### Finding the share of Se replaced by S that gives Sb2Se3 (Pnma) a target formation energy

We want the formation energy of Sb2Se3 (Pnma) to come to -0.2633 eV/atom, give or take 0.0060 eV/atom, and we look for the share of Se replaced by S that does this. Each run is a PBE+D3(BJ) calculation in Quantum ESPRESSO 7.5. We can only run the calculation at the following settings: 0, 33.3, 66.7, 91.7 and 100 %.

Our first calculation is at 33.3 %. It gives -0.2944 eV/atom.

Too low. With only one point we do not yet know which way to move, so we run at 0 % and get -0.2596 eV/atom. This is close enough to -0.2633 eV/atom, so the search is complete after two runs.